Which of 15 crystals of space group Cmmm has a band gap of 0.9 eV, within 0.2 eV? To find out, the band gap is calculated with HSE06@PBE in GPAW 26.7.0, one candidate at a time. All values refer to crystal structures that were relaxed beforehand with PBEsol. Each candidate comes with a known mean atomic mass, collected in the table below.

```
candidate	mean atomic mass (u)
Cs2Sn2I3Br3	112.37
Ca3CdO4	37.08
Cs2Ca2BrCl5	60.31
Ca4ZnCdN4	39.41
Sr3ZrSn2O9	49.03
Na2YSe2F	51.97
Zr3HfO8	48.35
Bi4TeSeO4	110.65
BiSbO4	65.79
MgZnF4	27.61
LiAlBr4	58.92
Al7GaN8	23.17
Ag6ICl5	79.28
Si3SnO8	27.58
AuAsF4	57.98
```

The choice is guided by a trend seen in earlier results for crystals of space group Cmmm: those with a higher mean atomic mass mostly have a smaller band gap.

To start with, Zr3HfO8 is calculated and gives 5.4 eV. Since the value is above the target, the search moves to a crystal with a higher mean atomic mass, namely Bi4TeSeO4 (110.65 u), which gives 0.8 eV. The result sits close enough to the target to settle the matter, and the search ends with this crystal after two runs.